Calculations with PW91 in SIESTA are used to search 11 films with (010) faces. The target is an ionisation energy of 4.970 eV, with a tolerance of 0.100 eV. One candidate is calculated at a time. The structures used here come from an earlier relaxation with PBEsol.

For each candidate, the band gap has already been calculated. We collect these values here.

| candidate | crystal structure | film | band gap (eV) |
|---|---|---|---|
| RbHfAgTe3(010) | P2_1/m | 4.2 Å | 1.432 |
| Y2ScGaN4(010) | Cm | 8.1 Å | 0.626 |
| TiSiN2O(010) | Cc | 8.7 Å | 1.718 |
| RbKCu2O4(010) | Amm2 | 4.7 Å | 0.852 |
| Li2LuBiS4(010) | C2/m | 9.6 Å | 1.139 |
| Si7Sn(010) | Cmm2 | 19.0 Å, H-capped | 0.373 |
| PbCO3(010) | – | 8 Å, O at the surface | 3.524 |
| Ba2LaTaO6(010) | C2/m | 9.1 Å | 2.344 |
| MgZnO2(010) | C2/m | 7.5 Å | 0.939 |
| SiGeO4(010) | P2_1/c | 8.7 Å | 2.818 |
| GaInN2(010) | Cm | 8.4 Å | 0.860 |

Among films with (010) faces, a larger band gap mostly goes with a higher ionisation energy. We use this to guide the search.

First, MgZnO2(010) is calculated. Its ionisation energy is 4.439 eV.

The result lies below the target. We therefore turn to a crystal with a larger band gap: RbHfAgTe3(010), at 1.432 eV. Its value is 5.064 eV.

With this result the target is met. The search ends here.